The task is to find, among 10 crystals that contain indium, one with a density of 2.946 g/cm³ to within 0.200 g/cm³. I run LDA in VASP 6.6.1 for one candidate after another.

The mean atomic mass of all candidates is known beforehand. It is given in the following table.

```
candidate           mean atomic mass (u)
In3As (Fm-3m)                     104.85
Na3In (Fm-3m)                      45.95
InSb (I-4m2)                      118.29
GaInP2 (Cm)                        61.62
GdIn3 (Cu3Au type)                125.43
InAu3 (P-6m2)                     176.43
AgInTe2 (I-42d)                   119.47
In5AgSe8 (P-42m)                   93.84
InCl (Cmc2_1)                      75.13
InSe (P6_3/mmc)                    96.90
```

In earlier results for crystals that contain indium, the density was mostly higher when the mean atomic mass was higher. This guides the search. My first run is for In3As, and the result is 7.613 g/cm³. Too high, so I move to a lower mean atomic mass and pick Na3In (45.95 u). The result is 2.837 g/cm³. This is the crystal I was looking for, so the search ends here.